## Adjustment of the share of Ba replaced by Sr to reach a chosen lattice parameter c for BaCl2 (P-62m)

At what share of Ba replaced by Sr does the lattice parameter c of BaCl2 (P-62m) reach 4.409 Å, to within 0.005 Å? This is answered with a series of PBEsol calculations in Quantum ESPRESSO 7.5. The permitted settings are fixed at 0, 33.3, 66.7 and 100 %, and no other values can be requested.

A first calculation at 100 % returns 4.376 Å. With the first run at the limit of the range giving too low a value, the remaining settings all lie on one side of it. Of these, 33.3 % is taken next. The result is 4.423 Å. The last two runs, joined by a straight line, point to about 53 %. Running at the nearest available setting, 66.7 %, gives 4.400 Å. No setting meets the tolerance. The target of 4.409 Å lies between the results for the neighbouring settings 33.3 % and 66.7 %, but neither is close enough. The nearer is 66.7 %, at 4.400 Å. A straight line between the two results reaches the target at about 54 %.